In this exercise, the pressure is varied until the density of TaGa3 (I4/mmm) lies within 0.04 g/cm³ of 10.43 g/cm³. The density is calculated with r2SCAN in GPAW 26.7.0. You may choose from 0, 3, 6 and 9 GPa, and no other settings are possible.

A first calculation at 9 GPa yields 10.93 g/cm³. So far the result is too high, and it is known that pressure raises the density. The search therefore continues with 6 GPa and obtains 10.75 g/cm³. Drawing a straight line through the last two results gives an estimate of about 0.7 GPa. We run at 0 GPa, the nearest available setting, and get 10.35 g/cm³. With the target between the values at 0 GPa and 6 GPa, a run at 3 GPa, which lies between them, gives 10.56 g/cm³. The search ends without a match. The settings 0 GPa and 3 GPa are next to each other among those available, and 10.43 g/cm³ falls between their results, but neither result is within the tolerance. The nearest is 0 GPa at 10.35 g/cm³, and a linear interpolation puts the target at roughly 1.1 GPa.